At which biaxial strain in the (0001) plane does the minimum direct gap of MgTiBi2O6 (R-3) reach 2.50 eV, within 0.01 eV? Calculations with WC in GPAW answer this. All crystal structures were first relaxed with a different method, namely PBEsol, and then used in these calculations. Calculations are available only at the following settings: -3, -1.5, 0, +1.5 and +3 %.

We begin at 0 % and obtain 2.47 eV. The result falls short of the target. One run cannot show the direction, so we try -3 % as well and obtain 2.42 eV.

Drawing a straight line through the last two results, we expect the target at about +1.8 %. The closest setting we can use is +1.5 %. It gives 2.50 eV. That is within the tolerance, and the search stops here.